To find the pressure that gives MgZrTiO5 (Cmc2_1) a static permittivity of 19.44 within 0.20, I ran a series of r2SCAN calculations with the unnamed code. Only a fixed set of settings could be run, namely 0, 2, 4 and 8 GPa.

My first calculation was made at 0 GPa and gave 20.57. Since the first result, taken at the outermost setting, was too high, only one direction was left to explore. The next run used 4 GPa and returned 18.45.

The last two runs, joined by a straight line, point to about 2.1 GPa. I therefore calculated at 2 GPa and obtained 19.36. This is within the tolerance, so the search ended there after three runs.

The runs described above are listed below in the order in which I carried them out.

| pressure (GPa) | static relative permittivity |
|---|---|
| 0 | 20.57 |
| 4 | 18.45 |
| 2 | 19.36 |